**Finding the biaxial strain in the (001) plane that gives KNbO3 (cubic perovskite) a desired band gap**

The question addressed here is at which biaxial strain in the (001) plane the band gap of KNbO3 (cubic perovskite) reaches 1.432 eV, within 0.006 eV, and it is answered by PBEsol calculations in VASP. Calculations are available only at 0, +0.75, +1.5 and +2.25 %, so the answer can be given only in terms of these settings.

Starting at +2.25 %, the first run returns 1.396 eV. With the first run at one end of the range producing a value that was too low, only settings lying on one side were left to examine. Of these, +1.5 % came next, and the result was 1.433 eV. This falls within the tolerance around the target of 1.432 eV, so the search closes after two runs.